**Finding a crystal of a chosen maximum zone-centre phonon frequency without LO shift among crystals of space group P3m1**

The 11 candidates are crystals of space group P3m1, and the aim is a maximum zone-centre phonon frequency without LO shift of 534.40 cm⁻¹ within 20.00 cm⁻¹. Calculations use PBEsol in the unnamed plane-wave code, one candidate per run. The candidates and their mean nearest-neighbour distance, taken from earlier calculations:

```
candidate  mean nearest-neighbour distance (Å)
Al5GaP3N3                                2.036
ScIn5N6                                  2.137
Mg3TeSeS                                 2.561
Ga2BSbAs2                                2.291
Al5GaP6                                  2.366
In6AsPN4                                 2.243
Mg2TeS                                   2.553
CuAuPd2Sn                                2.597
Zn4As2S                                  2.319
Ta2GeSn                                  2.677
Zn5CdTe5S                                2.570
```

Earlier results for crystals of space group P3m1 show that those with a larger mean nearest-neighbour distance mostly have a lower maximum zone-centre phonon frequency without LO shift. This was used to guide the choice.

The search starts with Zn4As2S, for which a maximum zone-centre phonon frequency without LO shift of 385.49 cm⁻¹ is obtained. The result is too low, so a crystal with a smaller mean nearest-neighbour distance is taken next: ScIn5N6, with 2.137 Å. It gives 626.45 cm⁻¹. Linear estimate: a mean nearest-neighbour distance of about 2.207 Å. Nearest remaining candidate: In6AsPN4, at 2.243 Å. Result: 533.72 cm⁻¹. This crystal matches the target, so the search is stopped. Total: three runs.